The following runs, performed with PBEsol in VASP, seek the strain along [010] under uniaxial stress that brings the minimum direct gap of Ge3PbO8 (C2/m) to 0.457 eV, with a tolerance of 0.020 eV. Calculations are available only at the following settings: -1.6, -0.8, 0, +0.8 and +1.6 %.

The search begins at 0 %, where the result is 0.335 eV. This is below the target. Since a single run does not show which direction to take, a second run is made at +1.6 %. It gives 0.187 eV. A linear estimate based on the last two results places the target near -1.32 %. The closest setting that can be used is -1.6 %, and it yields 0.487 eV. Since the target falls between the values obtained at -1.6 % and 0 %, an intermediate setting, -0.8 %, is tried next. The result is 0.411 eV. No available setting meets the tolerance. The target of 0.457 eV lies between the results for the neighbouring settings -1.6 % and -0.8 %, but neither is close enough. The closer of the two is -1.6 %, with 0.487 eV. Linear interpolation between the two results reaches the target at about -1.28 %.

For reference, all runs are summarised below in chronological order.

```
strain (%)  minimum direct gap (eV)
0                             0.335
1.6                           0.187
-1.6                          0.487
-0.8                          0.411
```